### Finding the pressure that gives CaZrAl2O6 (R32) a chosen density

For CaZrAl2O6 (R32), the task is to locate the pressure that gives a density of 4.80 g/cm³, with a tolerance of 0.01 g/cm³. The runs are done with PBEsol in VASP. The calculations can only be run at the following settings: 0, 1.5, 3 and 4.5 GPa.

The first run, at 0 GPa, gives 4.76 g/cm³.

Our current result is too low. We know from physics that pressure raises the density. This points to 3 GPa as the next setting, and the calculation gives 4.84 g/cm³.

The linear estimate from the last two runs is about 1.5 GPa. The nearest available setting is 1.5 GPa, and there the value is 4.80 g/cm³.

The result therefore meets the target of 4.80 g/cm³ within the tolerance, and we end the search.